### Finding the biaxial strain in the (001) plane that gives ZrCrN2 (P4/mmm) a target maximum atomic spin moment

For ZrCrN2 (P4/mmm) we ask which biaxial strain in the (001) plane gives a maximum atomic spin moment of 2.836 μB within 0.007 μB. The answer comes from a series of LDA calculations carried out in CP2K. Our choice is restricted to 0, +0.75, +1.5 and +2.25 %, because these are the only settings at which a run can be done.

We begin with 0 %, which gives 2.823 μB. The first run used a setting at one end of the range, and its value came out too low. That leaves only settings on one side, so the next run uses +1.5 %, which gives 2.897 μB. The runs at 0 % and +1.5 % enclose the target. The next one, at +0.75 %, gives 2.859 μB. No available setting meets the target. The neighbouring settings 0 % and +0.75 % bracket 2.836 μB, yet neither result is within the tolerance. We keep 0 % as the closest, with 2.823 μB, and note that a straight line between the two results crosses 2.836 μB at about +0.27 %.

The following table summarises the runs discussed so far, from first to last.

```
strain (%)  max. spin moment of an atom (μB)
0                                      2.823
1.5                                    2.897
0.75                                   2.859
```